Task: find the share of Ni replaced by Co at which the lattice parameter a of MnFe2Ni5Pd4 (Pmm2) reached 3.670 Å, within 0.001 Å. Calculations were run with PET-OMat-S in UPET. The runs were limited to 0, 5, 10 and 20 %. No other settings were possible.

The series began at 0 %, with a result of 3.679 Å. The result of the first run, made at an end of the range of settings, was too high. That left only the settings on one side. 10 % was tried next and gave 3.674 Å. From a straight line through the last two points, the target lay at about 18.0 %. At 20 %, the nearest available setting, the result was 3.670 Å. That met the target within the tolerance. The search was closed after three runs.